The question considered here is which of 13 crystals that contain silicon reaches an elastic constant C13 of 112 GPa to within 4 GPa. Calculations in UPET with PET-OMat-S address it, candidate by candidate.

Previous calculations have established the formation energy of each candidate. The table below presents these values.

```
candidate           formation energy (eV/atom)
Pt6Si2Pb (P-6)                          −0.396
SiC (R-3m)                               0.035
TiTaSi (P-62m)                          −0.631
Co3PtSi4 (R3)                           −0.523
SiSnC2 (R3m)                             0.401
ZrNiRuSi2 (I-4m2)                       −0.774
CoNi4Si10 (I4/mmm)                      −0.386
Mn4SiGe3 (R3)                           −0.207
Ti2MoSiC2 (P-6m2)                       −0.674
Hf2NiRuSi2 (R-3m)                       −0.350
Ru4SiC3 (R3)                             0.410
Co3RuSi8 (R-3m)                         −0.398
HfPdRuSi2 (I-4m2)                       −0.699
```

In selecting candidates, use is made of the observation, based on earlier results for crystals that contain silicon, that a higher formation energy is mostly associated with a lower elastic constant C13.

For SiC, the first crystal considered, the elastic constant C13 comes out as −81 GPa.

This value is too low, so a crystal with a lower formation energy is considered next: ZrNiRuSi2, whose formation energy is −0.774 eV/atom. It gives 124 GPa.

Drawing a straight line through the two most recent results, the target corresponds to a formation energy of roughly −0.727 eV/atom. Among the candidates left, HfPdRuSi2, with −0.699 eV/atom, lies closest, and its calculation gives 113 GPa.

This crystal is therefore the one that was sought, and the search ends after three runs.